This exercise looks for a band gap of 1.93 eV, within 0.10 eV, among 9 crystals that contain hydrogen. Candidates are run one after the other with TASK in GPAW. All structures had been relaxed beforehand with PBEsol. The mean atomic mass needs no new calculation. Its values for all candidates are:

| candidate | structure | mean atomic mass (u) |
|---|---|---|
| AgHS | Pmc2_1 | 47 |
| ScH3O3 | P6_3/m | 14 |
| BaAlGeH | P3m1 | 59 |
| NaHS | Pmc2_1 | 19 |
| Mg3H3N | Pm-3m | 13 |
| LiHS | Pmc2_1 | 13 |
| Mg3AsH3 | Pm-3m | 22 |
| AlH3 | R-3c | 8 |
| Mg3BiH3 | Pm-3m | 41 |

For crystals that contain hydrogen, earlier results link a higher mean atomic mass to a smaller band gap in most cases. The choice of candidates follows this rule.

For NaHS, the first candidate, the calculation gives 5.47 eV.

The result exceeds the target. We pick a crystal with a higher mean atomic mass, BaAlGeH at 59 u, and obtain 1.37 eV.

This is too low, so the next candidate has a lower mean atomic mass: AgHS, with 47 u. It gives 2.20 eV.

This search ends after three runs with no match for the target of 1.93 eV. By the search rule, the mean atomic mass of the wanted crystal should lie between 47 u and 59 u. No candidate left on the list has a mean atomic mass there. The best result so far was that of AgHS, at 2.20 eV.